We look among 9 crystals of space group R32 for one with a lattice parameter a of 4.5764 Å, within 0.0200 Å. The candidates are calculated one after the other with rev-vdW-DF2, using VASP 6.6.1. For each candidate we already know the mean atomic mass, as listed below.

| candidate | mean atomic mass (u) |
|---|---|
| Ta2WN3 | 98.0 |
| B3PN2 | 15.2 |
| B6AsN5 | 17.5 |
| B6PN5 | 13.8 |
| Zn3SeC | 57.4 |
| B6SbN5 | 21.4 |
| Ta2NbN3 | 82.8 |
| Ta2VN3 | 75.8 |
| Au5Sn | 183.9 |

The choice is guided by earlier results for crystals of space group R32, in which those with a higher mean atomic mass mostly have a larger lattice parameter a as well.

1. The search begins with Ta2WN3, for which the calculation gives 5.0525 Å.
2. As the result lies above the target, the next choice is Zn3SeC, with a lower mean atomic mass of 57.4 u. It gives 6.1144 Å.
3. The result for Zn3SeC moved away from the target, against the rule of thumb, so mean atomic mass is not all that counts. The search goes on. Since the value exceeds the target, the next candidate should have a lower mean atomic mass. This is B6PN5, at 13.8 u, which yields 4.5697 Å.

That matches the target, 4.5764 Å, and the search ends here.